The question here is at which isotropic strain the pressure of HgTe (zinc blende) reaches 1.2 GPa, to within 0.2 GPa. We answer it with r2SCAN calculations in the unnamed code. Only a fixed set of settings is available for the runs, namely -3, -2.5, -2, -1.5, -1 and −0.5 %.

A first run at −1.5 % returns 2.0 GPa. The result so far is too high. Since compressing the lattice raises the pressure, the next setting should lie on the side that corrects this, so we ran −0.5 %, which gave 0.6 GPa.

Assuming the result changes linearly through the last two runs, the target lies at about −0.93 %. Using the nearest possible setting, −1 %, we obtain 1.3 GPa. This result meets the target within the tolerance, so we stopped the search at this point.

Here are the same runs again as a table, in the order in which they were made.

| strain (%) | pressure (GPa) |
|---|---|
| −1.5 | 2.0 |
| −0.5 | 0.6 |
| −1 | 1.3 |